To find a formation energy of -0.5727 eV/atom within 0.0600 eV/atom among 12 crystals of space group R-3m that contain tellurium, we calculated the candidates one at a time with PBEsol in VASP.

The table below lists the volume per atom of each candidate, as found in earlier calculations.

```
candidate  volume per atom (Å³)
RbBiTe2                   37.80
TlBiTe2                   33.76
CdPbTe2                   30.09
KYTe2                     34.32
Ag4Te3                    23.44
RbYTe2                    36.00
Mg3ZnTe4                  25.03
Ga2TeS                    20.84
SmLuTe2                   28.81
NaInTe2                   29.66
MnNiTe2                   19.77
CsYTe2                    37.89
```

In earlier results for crystals of space group R-3m that contain tellurium, the ones with a larger volume per atom have mostly had a lower formation energy. We use this to pick the next candidate.

1. The search begins with TlBiTe2, at -0.2748 eV/atom.
2. Too high. We move to a larger volume per atom and try RbBiTe2 (37.80 Å³), which gives -0.5966 eV/atom.

This is the crystal the search was after, found after two runs.